Finding the strain along [100] under uniaxial stress that gives Ti2N (rutile) the wanted maximum zone-centre phonon frequency without LO shift

Goal: find the strain along [100] under uniaxial stress at which the maximum zone-centre phonon frequency without LO shift of Ti2N (rutile) is 625.62 cm⁻¹, give or take 0.40 cm⁻¹. The calculations are done with PBE in the unnamed plane-wave code. Runs can only be done at the following settings: -3, -1.5, 0, +1.5 and +3 %.

The first result, at -1.5 %, is 630.07 cm⁻¹. The value is too high, but one run does not show the direction. We try +1.5 % next and get 625.60 cm⁻¹. The target of 625.62 cm⁻¹ is met within the tolerance, and the search ends here. For reference, interpolation between the runs gives about +1.49 % for exactly 625.62 cm⁻¹.